## A search over pressure for the wanted mean nearest-neighbour distance of Ti (P6/mmm)

Which pressure brings the mean nearest-neighbour distance of Ti (P6/mmm) to 2.678 Å? We accept anything within 0.003 Å. To find out, we run MEAM in LAMMPS 22 Jul 2025. There are runs at 0, 2, 4 and 8 GPa. Those are the only settings we can use.

We start at 4 GPa. The result is 2.705 Å. Right now we are too high. From physics, pressure usually brings the atoms closer together. So the next run should use 8 GPa. That run gives 2.677 Å. That result falls inside the tolerance. The search ends here, with two runs in total. If we interpolate between the runs, we get about 7.86 GPa for exactly 2.678 Å.